### Locating a given band gap among crystals of space group C2 that contain oxygen

To identify which of 10 crystals of space group C2 that contain oxygen had a band gap of 5.363 eV within 0.100 eV, the candidates were calculated individually with LAK in VASP. The calculations used structures that had previously been relaxed with PBEsol.

The table below gives the known mean atomic mass of each candidate.

| candidate | mean atomic mass (u) |
|---|---|
| TiSi2O6 | 22 |
| ZrSi3O8 | 25 |
| Si3SnO8 | 28 |
| Si2GePbO8 | 39 |
| Tl3Cu5O4 | 83 |
| TiGe2O6 | 32 |
| LaYNb2O8 | 45 |
| Si3PbO8 | 35 |
| Si3GeO8 | 24 |
| Ti4GeSnO12 | 32 |

Earlier results for crystals of space group C2 that contain oxygen showed that those with a higher mean atomic mass mostly had a smaller band gap, and this guided the choice of candidates.

1. TiGe2O6 was calculated first, and its band gap was found to be 4.856 eV.
2. The value lay below the target, so the search moved to a lower mean atomic mass. For ZrSi3O8, with 25 u, the calculation gave 5.390 eV.

This crystal satisfied the requirement of 5.363 eV, and the search closed after two runs.